**Crystals of space group Cm with a desired minimum direct gap**

This search identifies, among 13 crystals of space group Cm, a crystal whose minimum direct gap equals 1.31 eV within 0.10 eV, calculating one candidate at a time (PBE, the unnamed code). Previously calculated volumes per atom of the candidates are given below.

| candidate | volume per atom (Å³) |
|---|---|
| GaAlAs2 | 23.600 |
| AlGaIn4N6 | 14.267 |
| Mg7HgSe2S6 | 24.455 |
| AlGa4Sb3AsP | 26.634 |
| Al3InO6 | 10.884 |
| ZrTi3O8 | 12.902 |
| AlIn3B2P6 | 20.009 |
| Na4GeCS6 | 24.432 |
| Zn4CdGeO6 | 13.612 |
| LaYTa2S8 | 23.907 |
| Cd7HgSe2S6 | 27.033 |
| MgCd3O4 | 15.630 |
| Sc2AlGa3N6 | 10.709 |

Guided by earlier results, in which crystals of space group Cm with a larger volume per atom mostly show a smaller minimum direct gap, the search proceeds accordingly.

We start with MgCd3O4, whose minimum direct gap comes out as 0.36 eV. The result falls short of the target. Next is Sc2AlGa3N6, with a smaller volume per atom of 10.709 Å³, which yields 1.93 eV. A straight line through the last two results puts the target at a volume per atom of about 12.652 Å³. Of the remaining candidates, ZrTi3O8 (12.902 Å³) comes nearest and gives 2.95 eV. ZrTi3O8 departs from the expected trend, moving away from the target. Factors beyond the volume per atom matter, and the search continues. Since the value lies above the target, we turn to AlGaIn4N6, whose volume per atom is larger at 14.267 Å³. It gives 0.36 eV. Joining the last two results by a straight line gives a volume per atom of about 13.766 Å³ for the target. Zn4CdGeO6, with 13.612 Å³, is nearest and gives 1.38 eV. With this result, the crystal matching 1.31 eV is found.